# Finding the biaxial strain in the (001) plane that gives HfO2 (P4_2/nmc) a chosen mean nearest-neighbour distance

The aim is to find the biaxial strain in the (001) plane at which the mean nearest-neighbour distance of HfO2 (P4_2/nmc) reaches 2.034 Å, within 0.002 Å. Calculations with PBEsol in VASP answer this. Only the settings -3.6, -2.4, -1.2 and 0 % are accessible in the calculations.

At 0 %, the result is 2.057 Å. It is known that stretching a crystal usually moves its atoms apart. With the current value too high, this fixes the side on which the next setting lies. The run at −1.2 % gave 2.045 Å. Following a straight line through the two latest results, the target should lie near −2.3 %. The run is made at −2.4 % and yields 2.033 Å. The target was 2.034 Å, and this result lies within the tolerance. The search therefore ends.